At which biaxial strain in the (001) plane does the in-plane stress of ZnAl2O4 (spinel) come to 3.675 GPa, within 0.700 GPa? This was determined from r2SCAN calculations in VASP. Only the settings -2.4, -1.2, +1.2 and +2.4 % are accessible in the present set of runs.

Starting from −1.2 %, we obtain −3.663 GPa. At this stage the result was too low. It is known that more stretching needs more tensile stress, so +1.2 % was chosen next, giving 3.466 GPa. This lies within the tolerance, and the search for 3.675 GPa ended after two runs.